This search runs through 12 crystals with the zinc-blende structure one at a time, calculating the Fermi velocity with PBEsol in FLEUR MaX-R8.1, until one gives 8.0 ×10⁵ m/s within 0.2 ×10⁵ m/s. The structures used here come from a prior relaxation with r2SCAN.

Known beforehand for all candidates is the mean atomic mass, given here:

| candidate | mean atomic mass (u) |
|---|---|
| NaSb | 72 |
| CuSe | 71 |
| MnN | 34 |
| NbN | 53 |
| PtS | 114 |
| CoN | 36 |
| PdGe | 90 |
| CuTe | 96 |
| PtSb | 158 |
| NiN | 36 |
| SnSb | 120 |
| ZnN | 40 |

For crystals with the zinc-blende structure, earlier results link a higher mean atomic mass to a higher Fermi velocity in most cases. Candidates are chosen with this in mind.

The calculation for SnSb comes first and yields 4.5 ×10⁵ m/s. The result falls short of the target. Next comes PtSb, whose mean atomic mass is higher at 158 u. Result: 8.0 ×10⁵ m/s. With 8.0 ×10⁵ m/s, PtSb meets the target. The search ends after two runs.